### Which of the crystals that contain hydrogen has the wanted density?

Which of 13 crystals that contain hydrogen has a density of 6.048 g/cm³, to within 0.200 g/cm³? We calculate the density for one candidate at a time, using PBE in VASP.

Each candidate is listed below together with its mean atomic mass, which is known beforehand.

```
candidate  structure  mean atomic mass (u)
Be2NiH        P4/mmm                  19.4
Ti4H           Im-3m                  38.5
CaGaSiH         P3m1                  34.7
Hf3H          P6_322                 134.1
LaH           I4/mmm                  70.0
MgH2          I4/mmm                   8.8
BaH4          P6/mmm                  28.3
BiH4           Im-3m                  42.6
Li2H7           C2/m                   2.3
Li4HN         P6/mmm                   7.1
MoH6            F222                  14.6
Li3H2           R-3m                   4.6
NaCuH3          P2_1                  17.9
```

Earlier results for crystals that contain hydrogen show that those with a higher mean atomic mass mostly have a higher density, and we use this to guide the choice among the candidates. The search opens with BaH4, whose density is 3.147 g/cm³. Since the result is too low, we choose LaH, whose mean atomic mass of 70.0 u is higher. The calculation gives 6.352 g/cm³. We are above the target and therefore move to a lower mean atomic mass. For BiH4, at 42.6 u, we find 6.018 g/cm³. This time we obtain 6.018 g/cm³ for BiH4, which meets the target after three runs.